## Finding the strain along [001] under uniaxial stress that gives SiC (zinc blende) a chosen band gap

At what strain along [001] under uniaxial stress does the band gap of SiC (zinc blende) reach 0.958 eV, within 0.020 eV? We answer this with calculations using PBE in FLEUR MaX-R8.1. These calculations start from structures that had already been relaxed with PBEsol. Only the following settings are available for runs: -3, -2, -1 and 0 %.

A first calculation at 0 % yields 1.363 eV. The result at the extreme setting exceeds the target, which leaves settings on a single side. Of these, −2 % is the next to run, and it returns 1.089 eV. Drawing a straight line through the last two results, we expect the target near −3.0 %. We run at −3 %, the closest setting available, and obtain 0.955 eV. We have reached the target of 0.958 eV within the tolerance, which ends the search.